What biaxial strain in the (001) plane puts the volume per atom of Fe3Ni4Hg (Pmmm) at 12.43 Å³? Within 0.01 Å³ is good enough. We try settings one by one with PET-OMat-S in UPET. We can't pick any setting we like. We can run at -0.8, 0, +0.8 and +1.6 %, and only there.

The first run is at 0 %, and it gives 12.36 Å³.

So far the value is too low. We know that stretching a crystal usually gives it more volume. So the next setting is +1.6 %. It gives 12.50 Å³.

Put a straight line through those two points. The target sits at roughly +0.80 %. We run +0.8 %, the nearest setting, and get 12.43 Å³.

This one is within the tolerance. So we are finished. It took three runs.